A search was made for the strain along [100] under uniaxial stress that brought the transverse strain of BaHfGe2Cl (Cc) to -0.283 %, within 0.050 %, using calculations with r2SCAN in GPAW 26.7.0. The calculations were restricted to -2.4, -1.2, +1.2 and +2.4 %, and no other settings were available.

Starting at -2.4 %, the calculation gave a value of 0.551 %. The current value was too high, and because a crystal that is stretched in one direction usually shrinks across it, the search turned to the side this implied. At +1.2 % the result was -0.264 %. This met the target of -0.283 % within the tolerance, and no further runs were made.